Finding the biaxial strain in the (0001) plane that gives AlGa3As3P (R3m) its target mean nearest-neighbour distance

We want the biaxial strain in the (0001) plane at which the mean nearest-neighbour distance of AlGa3As3P (R3m) comes to 2.4115 Å, give or take 0.0020 Å. Calculations with PET-MAD-S 1.6+D3(BJ) in UPET should tell us. We can run the calculations at -1, 0, +1 and +2 % and at no other settings.

At 0 %, the first result is 2.4050 Å. So far the result is too low. We know that stretching a crystal usually moves its atoms apart, so that points to +2 % as the next setting. It gives 2.4221 Å. A linear estimate from the last two points puts the target near +0.8 %, so we run the closest setting, +1 %, and get 2.4165 Å. This one does not converge on a setting. The target, 2.4115 Å, lies between what 0 % and +1 % give, and both are outside the tolerance. +1 % comes closest with 2.4165 Å. Linear interpolation suggests about +0.6 % would hit it.